Which share of In replaced by Al brings the density of GaIn3P4 (Pm) to 3.76 g/cm³, within 0.10 g/cm³, was established by successive r2SCAN calculations with the unnamed plane-wave code. Calculations are available only at 0, 33.3, 66.7 and 100 %, so the search is confined to these settings.

At 66.7 %, the initial run yields 3.47 g/cm³. To learn how the value responds, a second run at 33.3 % follows the first, too low, result. It gives 4.08 g/cm³. Between 33.3 % and 66.7 %, two adjacent settings among those available, the result passes through the target of 3.76 g/cm³ without either one falling within the tolerance. Of these, 66.7 % is closer, at 3.47 g/cm³, and linear interpolation suggests the target would be met at about 51 %.